The search covers 14 crystals that contain silver. Its aim is a mean nearest-neighbour distance of 2.331 Å, within 0.030 Å. Each step is one calculation with PBEsol in VASP.

The table gives the known mean atomic mass for every candidate.

| candidate | mean atomic mass (u) |
|---|---|
| K2AgBiI6 (Fm-3m) | 116 |
| AlAgTeS (I2_12_12_1) | 74 |
| GaInAg2O4 (P2/m) | 58 |
| Ag2SnPbTe4 (I-4) | 132 |
| CoAgB2 (Amm2) | 47 |
| GaAgC (half-Heusler) | 63 |
| Ti2Cr2CuAgS8 (Imm2) | 45 |
| KAgF4 (I4/mcm) | 37 |
| NaGa2AgTe4 (I-4) | 98 |
| In3CuAg (P3m1) | 103 |
| Ni2CuAgSn4 (P2/m) | 95 |
| AgIrGe2 (Pmn2_1) | 111 |
| TaAgAs2 (R-3m) | 110 |
| InAgB2C2 (P-3m1) | 45 |

Earlier results for crystals that contain silver show a trend. Those with a higher mean atomic mass mostly have a larger mean nearest-neighbour distance. This guides the choice of candidate. First, Ag2SnPbTe4 is calculated. It gives 2.802 Å. The value is too high. The search moves to a lower mean atomic mass. For Ni2CuAgSn4, with 95 u, the result is 2.575 Å. If the last two results are joined by a straight line, the target corresponds to a mean atomic mass of roughly 55 u. Among those not yet calculated, GaInAg2O4 (58 u) is nearest, and the result is 2.041 Å. The linear estimate from the last two results is a mean atomic mass of roughly 78 u. AlAgTeS, with 74 u, is the closest of those left, and its result is 2.435 Å. The last two results, joined by a straight line, suggest a mean atomic mass of about 70 u. Among those left, GaAgC (63 u) is closest, and it gives 2.361 Å. This is the crystal sought. The search stops after five runs.